### Selecting from crystals of space group I4mm by mean nearest-neighbour distance

Problem: which of the 12 crystals of space group I4mm has a mean nearest-neighbour distance of 2.315 Å, to within 0.010 Å? The mean nearest-neighbour distance is calculated with r2SCAN+rVV10 in the unnamed code, one candidate at a time. The table gives the known mean atomic mass of each candidate.

```
candidate       mean atomic mass (u)
Sr3PbO4                        66.76
ZrTiGe2O6                      38.03
TiPbTeO2                       82.93
SrPb3O4                        96.65
TaWMo                         153.58
ZnPb3O4                        93.87
BaTi2PbO6                      53.63
BaNb2Al2Pb3O12                 59.53
ZrTiPb2O6                      64.95
BaTa2Al2Pb3O12                 68.34
Sn3PbO4                        78.42
Mg5CdPb6O12                    69.55
```

Among crystals of space group I4mm, a higher mean atomic mass has mostly gone with a larger mean nearest-neighbour distance in earlier results, and we use this to choose.

The first candidate is ZrTiGe2O6. Its mean nearest-neighbour distance comes out at 1.945 Å.

Too low. We therefore take ZnPb3O4, whose mean atomic mass is higher (93.87 u), and obtain 2.115 Å.

Too low, so SrPb3O4 is tried next, with its higher mean atomic mass of 96.65 u. Result: 2.322 Å.

That is close enough to the target, so this crystal is the answer.